Which of 12 crystals of two elements has a minimum direct gap of 6.0 eV, within 0.2 eV, was determined by calculating the minimum direct gap of the candidates one by one with HSE06+D3(BJ) in the unnamed code. The crystal structures had been relaxed beforehand with PBE. The candidates are listed below together with their known mean atomic mass.

```
candidate,structure,mean atomic mass (u)
Nb2S5,C2,49.44
Al2O3,C2/m,20.39
Al2O3,R3m,20.39
SiO2,rutile,20.03
ScN,rock salt,29.48
Ga2O3,R-3c,37.49
Al2O3,R-3,20.39
SnC,R3m,65.36
HfO2,P2_1/c,70.16
Al2O3,R-3c,20.39
SnC,zinc blende,65.36
Si3N4,P6_3/m,20.04
```

For crystals of two elements, earlier results indicate that the minimum direct gap is mostly smaller when the mean atomic mass is higher. This relation was applied in selecting the candidates.

The search was started with SnC (zinc blende), giving 1.4 eV.

The value being below the target, the next candidate was ScN, which has a lower mean atomic mass (29.48 u). It gave 2.0 eV.

The result lay below the target. Accordingly, a candidate with a lower mean atomic mass was selected, namely Si3N4 (20.04 u), which gave 5.9 eV.

This crystal matches the target of 6.0 eV within the tolerance and was accordingly taken as the result of the search.